**Search over pressure for a target volume per atom of GeSb2S4 (R3m)**

We search for the pressure that brings the volume per atom of GeSb2S4 (R3m) to 21.7 Å³ ± 0.1 Å³, using rVV10 in Quantum ESPRESSO. No settings other than 0, 1.5, 3 and 6 GPa can be run.

A first calculation at 0 GPa returns 24.3 Å³. The value so far is too high. Since pressure lowers the volume per atom, the next run uses 1.5 GPa, which gives 23.4 Å³. The last two runs, joined by a straight line, point to about 4.3 GPa. At 3 GPa, the nearest setting available, the result is 22.8 Å³. A straight line through the last two results puts the target near 5.8 GPa. We run the nearest available setting, 6 GPa, and get 21.7 Å³. This meets the target within the tolerance, which ends the search.